Finding a target mean nearest-neighbour distance among crystals of space group P6_3mc that contain carbon

Among 11 crystals of space group P6_3mc that contain carbon, one with a mean nearest-neighbour distance of 1.9684 Å, within 0.0070 Å, is sought. Calculations use PBEsol in VASP, for one candidate at a time.

For all candidates, the mean atomic mass is known in advance. It is given below.

```
candidate  mean atomic mass (u)
CuCSN                        30
Si2GeC3                      27
TaAlC2                       58
NbInC2                       58
VRuCN                        45
GeSn3C2                      75
RuWCN                        78
SiC                          20
SiPbC2                       65
GeC                          42
YAlCO                        36
```

Earlier results for crystals of space group P6_3mc that contain carbon show that those with a higher mean atomic mass mostly have a larger mean nearest-neighbour distance. This guides the choice of candidate.

The search begins with GeSn3C2, which gives a mean nearest-neighbour distance of 2.2600 Å. The result is too high. We turn to a lower mean atomic mass and choose VRuCN (45 u). It yields 1.9956 Å. A straight line through the last two results puts the target at a mean atomic mass of about 42 u. Of the crystals left, GeC comes nearest, with 42 u. It gives 1.9740 Å. This crystal meets the target of 1.9684 Å. No more candidates need testing.